To find out which biaxial strain in the (111) plane gives MgZnAl4O8 (F-43m) a band gap of 4.20 eV, within 0.02 eV, we carry out a series of LDA calculations in CP2K. Before these calculations, all structures were relaxed with PBE. Calculations are available only at the following settings: -2, -1, 0, +1 and +2 %.

Starting at 0 %, the result is 4.17 eV. This is too low, and from one run alone we cannot tell which way to go. A second run at +2 % gives 3.77 eV. Going in the opposite direction, to -1 %, gives 4.25 eV, since the last step had led away from the target. No available setting reaches the target of 4.20 eV within the tolerance. The neighbouring settings -1 % and 0 % give results on either side of the target, but both fall outside it. The closest is 0 %, with 4.17 eV. A straight line between the two results would reach the target at about -0.4 %.